**The pressure at which C (diamond) reaches a target minimum direct gap**

We look for the pressure at which the minimum direct gap of C (diamond) reaches 7.42 eV within 0.01 eV, and answer this with G0W0@PBE calculations in VASP. The calculations start from crystal structures relaxed with PBEsol. Only the settings 0, 5, 10, 15 and 20 GPa are open to calculation.

At 0 GPa, the first run yields 7.38 eV.

A first result below the target at the outermost setting leaves only one direction open. The search therefore turns to 5 GPa and finds 7.42 eV. The result meets the target within the tolerance, and the search stops after two runs.